I want to find the biaxial strain in the (001) plane at which W (bcc) has a volume per atom of 16.41 Å³, within 0.04 Å³. For this I use spline MEAM in LAMMPS. My calculations are limited to the following settings: -2, -1, 0, +1 and +2 %.

Starting at 0 %, I find 16.20 Å³. Since the value is too low and stretching a crystal usually gives it more volume, I shift to +2 %. The result there is 16.61 Å³. Drawing a straight line through the last two results, I expect the target near +1.0 %. I take the closest available setting, +1 %, and get 16.40 Å³. This is near enough to 16.41 Å³, and the search is finished.